Using RPBE+D4 in the unnamed code, we calculate the density of 10 crystals with the rock-salt structure one at a time until one reaches 6.52 g/cm³, within 0.20 g/cm³.

What we know beforehand is the mean atomic mass of every candidate, listed here:

\begin{tabular}{lr}
\hline
candidate & mean atomic mass (u) \\
\hline
MgO & 20 \\
BaO & 77 \\
HgS & 116 \\
CaO & 28 \\
CdO & 64 \\
KI & 83 \\
AgBr & 94 \\
PbTe & 167 \\
SrO & 52 \\
ZrC & 52 \\
\hline
\end{tabular}

Earlier results for crystals with the rock-salt structure show that those with a higher mean atomic mass mostly have a higher density, and we use this to guide the choice of the next candidate. For the first candidate, MgO, the calculation gives 3.53 g/cm³. The result is too low, so we pick BaO, which has a higher mean atomic mass of 77 u. Its calculation gives 5.88 g/cm³. On a straight line through the last two points, the target corresponds to a mean atomic mass of about 93 u. We therefore take AgBr, whose mean atomic mass of 94 u is the closest left, and obtain 6.64 g/cm³. The search is thus finished after three runs, since this crystal is the one we set out to find.